This example shows how to search 16 crystals that contain sodium for a band gap of 2.62 eV, to within 0.30 eV, by calculating the band gap of one candidate at a time with HSE06@PBE in GPAW 26.7.0. The crystal structures used here had already been relaxed with PBE, which is a different method. The table below lists the mean atomic mass of each candidate, which is already known.

```
candidate               mean atomic mass (u)
KNaTaNbO6 (R3)                          43.2
Na2MgSi2O6 (R-3)                        20.2
Na5I2Cl3 (C2/m)                         47.5
NaReS4 (I4_1/amd)                       56.2
NaLiP2F12 (R-3m)                        20.0
Na4H3F (P4/mmm)                         14.2
NaLi3H4 (Pmmm)                           6.0
Na4Ta2NbBiO12 (I4/mmm)                  47.4
NaHf2BiO6 (P4mm)                        68.5
NaLiSO4 (P6_3)                          18.0
NaF (rock salt)                         21.0
K2NaAlF6 (Fm-3m)                        24.2
Na5AuSb2 (R-3m)                         69.4
NaYC2O6 (C2)                            23.2
NaInF4 (R-3m)                           35.6
NaLaSn2O6 (Amm2)                        49.5
```

In earlier results for crystals that contain sodium, the mean atomic mass and the band gap mostly move in opposite directions, with a higher mean atomic mass going with a smaller band gap. This tells us which candidate to pick.

The search starts with NaLiSO4, for which we obtain 6.57 eV.

Since the value is too high, we look for a higher mean atomic mass. Na5I2Cl3 has 47.5 u, and its result is 4.37 eV.

Too high. Following the rule of thumb, we move to a higher mean atomic mass and try NaReS4 (56.2 u), which gives 1.14 eV.

Fitting a straight line to the last two results, we expect the target near a mean atomic mass of 52.2 u. We try NaLaSn2O6, the nearest remaining candidate at 49.5 u, and get 2.91 eV.

This is close enough, so this crystal is our answer after four runs.